Target minimum direct gap among crystals of four elements

Sought is a crystal among 13 crystals of four elements whose minimum direct gap is 0.738 eV (within 0.030 eV). Candidates are calculated one after the other with LDA, using GPAW 26.7.0. All structures had been relaxed beforehand, with r2SCAN+rVV10.

For each candidate, the mean atomic mass is known beforehand. These values are listed here.

| candidate | structure | mean atomic mass (u) |
|---|---|---|
| InGeBi3Se7 | P3m1 | 113.93 |
| YPbPI2 | P-6m2 | 116.18 |
| W2Mo2Se7S | P3m1 | 95.37 |
| ScGeBi3S7 | P3m1 | 80.75 |
| TaPb2BiO6 | Pmm2 | 90.03 |
| Ge4TeSe2S | Pm | 76.02 |
| ScGeBi3Te7 | P3m1 | 136.48 |
| ScGeBi3Se7 | P3m1 | 108.11 |
| GeBi3SbTe7 | P3m1 | 142.88 |
| Al2B4P3N3 | Amm2 | 19.35 |
| Sn4Te2SeS | Pm | 105.13 |
| Pb4Te2SeS | Pm | 149.38 |
| GeBiSbTe4 | C2/m | 130.54 |

Previous calculations on crystals of four elements mostly show a smaller minimum direct gap for those with a higher mean atomic mass. The search was guided accordingly.

The search is started with GeBiSbTe4. Its minimum direct gap is found to be 0.430 eV. The result is below the target. W2Mo2Se7S, whose mean atomic mass is lower (95.37 u), is calculated next, and 0.725 eV is obtained. With this, the sought crystal is found, and no further candidates were calculated.